Calculations with SCAN in VASP were made, one candidate at a time, to find which of 11 crystals that contain tellurium had a band gap of 2.30 eV within 0.05 eV. Before these calculations, the structures had been relaxed with r2SCAN. For all candidates the mean atomic mass was known in advance:

```
candidate      structure  mean atomic mass (u)
Zn2TeSe               Pm                  84.3
MoTeS                R3m                  85.2
ZnHgTeSe            P3m1                 118.1
NaLiTe2         P6_3/mmc                  71.3
KInTeS              Pmm2                  78.4
CdHgTeSe           I-4m2                 129.9
AlCd2AgTe4          Amm2                 108.8
In2TeS              Ima2                  97.3
Ti3Ag2P6TeO24         R3                  29.4
HgPb2Te3            Immm                 166.3
BiP3Te4Se2          Imm2                  97.0
```

The candidates were ordered using earlier results for crystals that contain tellurium: in those, a higher mean atomic mass mostly meant a smaller band gap.

First, Zn2TeSe was calculated: 1.34 eV.

The value was below the target. A lower mean atomic mass was needed, and Ti3Ag2P6TeO24, at 29.4 u, gave 2.33 eV.

This one fell within the tolerance and was taken as the result of the search for 2.30 eV.